# Finding the thickness of a film with (110) faces that gives CaF2 (fluorite) a desired electron affinity

This section seeks the thickness of a film with (110) faces at which CaF2 (fluorite) attains an electron affinity of 0.710 eV, to within 0.010 eV, using PBE+D3(BJ) as implemented in CP2K 2026.2. The calculations start from crystal structures that had already been relaxed with LDA. Calculations are available only at 3.8, 9.4, 15.1 and 20.7 Å, so the answer can be given only in terms of these settings.

The first setting tried is 3.8 Å, which gives 1.047 eV.
The opening run used a setting at the limit of the range, and its value turned out to be too high. This left only one side of the range open, so the search moved on to 9.4 Å, where the value was 0.716 eV.
With this value inside the tolerance, the search is complete, having taken two runs in total.